**The maximum atomic spin moment of crystals that contain tin and selection of a candidate with the target value**

The aim was to find which of 12 crystals that contain tin has a maximum atomic spin moment of 0.753 μB to within 0.050 μB. Candidates were calculated one after another with VASP at the PBE+D3(BJ) level.

Below, the volume per atom known from earlier calculations is tabulated for each of the candidates.

```
candidate,structure,volume per atom (Å³)
VSnSe4,P3m1,22.6
NbVSn2Te8,P2/m,27.9
Zr2VSnSe8,P-3m1,23.3
CuSnO2,Imma,16.6
VSnSeS3,Cm,20.6
CdCu2SnO4,C2,15.3
VSn2Se4S2,Cm,22.5
VSnSe3S,Pm,21.9
VSnTe4,P3m1,27.6
VSnSe3S,Cm,21.8
TaRe2SnSe3S5,P3m1,19.8
VMo2SnS8,P-6m2,18.2
```

Candidates were selected with the help of earlier results for crystals that contain tin, which show that a larger volume per atom mostly coincides with a larger maximum atomic spin moment.

The first candidate was CuSnO2, for which a maximum atomic spin moment of 0.390 μB was obtained. A crystal with a larger volume per atom was required, since the result was too low. For TaRe2SnSe3S5, with 19.8 Å³, the calculation yielded 0.220 μB. With TaRe2SnSe3S5, the result departed from the target despite the rule of thumb, so the volume per atom is evidently not decisive on its own. The search was then continued. As the value was too low, Zr2VSnSe8 was taken next because of its larger volume per atom of 23.3 Å³. A value of 1.360 μB was obtained. A straight line through the last two results put the target at a volume per atom of about 21.4 Å³. Of the candidates left, VSnSe3S (Cm) came nearest, at 21.8 Å³, and gave 0.732 μB. Agreement within the tolerance was thereby obtained, and the search among the crystals was ended after four runs.